### Setting the ionisation energy of SiGe (Pnma) through the thickness of a hydrogen-capped film with (100) faces

For SiGe (Pnma), we look for the thickness of a hydrogen-capped film with (100) faces giving an ionisation energy of 4.37 eV, accepting results within 0.01 eV. The calculations use PBE in GPAW. No intermediate settings are available, as runs are limited to 9.8, 13.1, 16.3 and 19.6 Å.

A first calculation at 19.6 Å returns 4.29 eV. With the first run at the limit of the range giving too low a value, the remaining settings all lie on one side of it. Of these, 16.3 Å is taken next. The result is 4.32 eV. Since the value has moved towards the target but not reached it, 13.1 Å is tried next, with a result of 4.37 eV. As this falls within the tolerance, the search is complete after three runs.